### Setting the lattice parameter c of ZnCdTe2 (P3m1) by adjusting the share of Te replaced by As

The lattice parameter c of ZnCdTe2 (P3m1) depends on the share of Te replaced by As, and the task is to find the setting at which it equals 7.4107 Å within 0.0060 Å. All calculations use PBE in GPAW. The calculations are possible at the settings 0, 5.56, 12.5 and 25 % and at no others.

Starting at 12.5 %, the calculation returns 7.4274 Å. This is too high, and a single run does not show which way the setting should move, so a second run is made at 0 %. It gives 7.4349 Å. The change was in the wrong direction. Reversing it, a calculation at 25 % gives 7.3955 Å. The search ends without a setting that meets the target of 7.4107 Å. It lies between the results of 12.5 % and 25 %, two neighbouring settings, and neither is close enough. The nearer one is 25 %, which gives 7.3955 Å. Joining the two results by a straight line, one would expect to reach the target at about 19.0 %.